**Search among crystals of space group R3 by density**

Among 11 crystals of space group R3, a crystal with a density of 5.51 g/cm³ within 0.30 g/cm³ is sought. The density is calculated for one candidate at a time, with PET-OMat-S in UPET 0.3.1. For every candidate, the mean atomic mass is available in advance, as listed here.

| candidate | mean atomic mass (u) |
|---|---|
| Al5GaN6 | 24.06 |
| NbCr2AlS6 | 41.62 |
| Pt4Bi3Sb5 | 168.00 |
| CrCo3Si4 | 42.64 |
| Li2TaVO6 | 34.18 |
| CrIr3Si4 | 92.62 |
| Mg2HfSiO6 | 35.12 |
| Ni3PtSi4 | 60.44 |
| CoAuSn2 | 123.33 |
| CoNi3Si4 | 43.42 |
| BaHfTi2O6 | 50.75 |

For crystals of space group R3, earlier results indicate that the density is mostly higher where the mean atomic mass is higher. Candidates are chosen accordingly.

1. A value of 10.15 g/cm³ is calculated for the first candidate, CoAuSn2.
2. With the result too high, BaHfTi2O6 is calculated next, as its mean atomic mass of 50.75 u is lower. The value obtained is 6.57 g/cm³.
3. A straight line through the last two results puts the target at a mean atomic mass of about 29.26 u. Of the remaining candidates, Li2TaVO6 comes nearest (34.18 u) and gives 5.52 g/cm³.

This result is close enough to 5.51 g/cm³, and the crystal is taken as the one sought. In total, three runs were made.